The question is which pressure brings the density of MgZnCd2S4 (Pmmm) to 5.26 g/cm³, within 0.02 g/cm³. Calculations with SevenNet-0 in SevenNet answer it. The set of possible settings is limited to 0, 3, 6 and 9 GPa.

The search starts at 0 GPa. The result is 4.78 g/cm³. So far the result is too low. Since pressure raises the density, the next setting is 3 GPa. It gave 4.96 g/cm³. A straight line through the last two results points to roughly 8.0 GPa. The next run uses 9 GPa, the nearest setting. It yields 5.26 g/cm³. This matches the target within the tolerance. The search ends here.